I have 9 crystals of space group P-42m that contain nitrogen to choose from, and I want one with a shear modulus of 57.18 GPa within 2.00 GPa. I compute the shear modulus for one candidate at a time, with PBE in VASP.

Earlier calculations already provide the mean nearest-neighbour distance of each candidate. I list these values here.

```
candidate  mean nearest-neighbour distance (Å)
YAl2InN4                                  2.01
ScAl2InN4                                 1.98
Y2GaInN4                                  2.11
GaInB2N4                                  1.76
ScAlIn2N4                                 2.02
AlGaIn2N4                                 2.00
Sc2GaInN4                                 2.06
Al2GaInN4                                 1.96
ScAlGa2N4                                 1.96
```

Earlier results for crystals of space group P-42m that contain nitrogen indicate that the shear modulus tends to be lower when the mean nearest-neighbour distance is larger, so I chose candidates with this in mind.

I started with Y2GaInN4. Its shear modulus comes out as 36.22 GPa.

The value is too low. So the next pick is ScAlIn2N4, whose mean nearest-neighbour distance is smaller, at 2.02 Å. It gives 58.15 GPa.

I therefore ended the search here, since this is the crystal I set out to find.